For MgCdGe (half-Heusler), the strain along [111] under uniaxial stress is sought at which the volume per atom equals 22.270 Å³, with a tolerance of 0.010 Å³. The values are obtained from calculations with r2SCAN in the unnamed plane-wave code. For this purpose, computations are limited to the values 0, +0.75, +1.5 and +2.25 %.

The search begins at +0.75 %, where the result is 22.077 Å³. It is known that stretching a crystal usually gives it more volume. As the value at this stage is too low, the search proceeds to +2.25 %, which gives 22.265 Å³. This agrees with the target within the tolerance, so no further calculation is required.